To find which of 13 films with (11-20) faces comes within 0.1 eV of an ionisation energy of 5.5 eV, I ran AM05 in SIESTA 5.4.2 for one candidate at a time. Before these calculations, the structures were relaxed with PBEsol, a different method.

Previous calculations provide the band gap for all candidates, as follows:

\begin{tabular}{lrrr}
\hline
candidate & crystal structure & film & band gap (eV) \\
\hline
GaCuTeS(11-20) & R3m & 4.0 Å & 1.808 \\
CdSnO3(11-20) & R-3 & 5.5 Å & 1.414 \\
Ge3TeSeS(11-20) & P3m1 & 5.9 Å & 0.630 \\
SnGeSiC(11-20) & P3m1 & 7.4 Å & 0.332 \\
InAgGe2O6(11-20) & R-3 & 10.4 Å & 1.266 \\
ScZn2Te3H(11-20) & P-6m2 & 3.9 Å & 0.814 \\
Ge2SnSe3(11-20) & P3m1 & 8.0 Å & 0.770 \\
SiGeSn2(11-20) & R3m & 4.2 Å, H-capped & 1.812 \\
ZnCdSe2(11-20) & R3m & 4.1 Å & 2.495 \\
AlInP2(11-20) & R3m & 4.0 Å & 2.044 \\
ScInN2(11-20) & P3m1 & 5.3 Å & 1.023 \\
Al2O3(11-20) & R3m & 9.0 Å & 3.343 \\
Li2TaNbO6(11-20) & R-3 & 10.3 Å & 3.062 \\
\hline
\end{tabular}

The choice of candidates rests on earlier results for films with (11-20) faces: those with a larger band gap mostly have a higher ionisation energy.

I started with SiGeSn2(11-20). Its ionisation energy comes out as 4.8 eV.

Too low. I moved to a larger band gap with ZnCdSe2(11-20) (2.495 eV), which gives 5.8 eV.

The linear estimate from the last two results is a band gap of about 2.290 eV. The closest remaining candidate is AlInP2(11-20), at 2.044 eV, giving 5.5 eV.

That meets the target of 5.5 eV, and the search stops after three runs.